Search over share of Si replaced by Ge for Co2PdPtSi4 (Pm), target volume per atom 14.090 Å³ within 0.080 Å³, using MACE-MPA-0 in MACE 0.3.16. Only 0, 25, 50, 75 and 100 % are available as settings.

Run 1, at 25 %, gives 13.697 Å³. The result is too low. To find the direction, a run at 0 % follows: 13.292 Å³.

A straight line through the last two results points to about 49 %. 50 % is the nearest setting and gives 14.089 Å³. That meets the target of 14.090 Å³ within tolerance after three runs. Search complete.